**The uniaxial stress of MnCoSb4 (P2/m) as a function of strain along [100] under uniaxial stress: locating a target value**

The aim here is to find the strain along [100] under uniaxial stress at which the uniaxial stress of MnCoSb4 (P2/m) comes to 1.62 GPa, within 0.10 GPa. Each step is a MACE-MPA-0 calculation run in MACE. Calculations are available only at -2, -1, +1 and +2 %, so the answer has to be one of these settings.

The search opens with a run at -2 %, which gives -1.10 GPa. At present the result is too low. We know that more stretching needs more tensile stress, and this points towards +1 %. That setting gives 0.75 GPa.

The linear estimate from the last two runs is about +2.4 %. The nearest setting we can use is +2 %, giving 1.58 GPa. This lies within the tolerance, so 1.62 GPa counts as reached after three runs in total.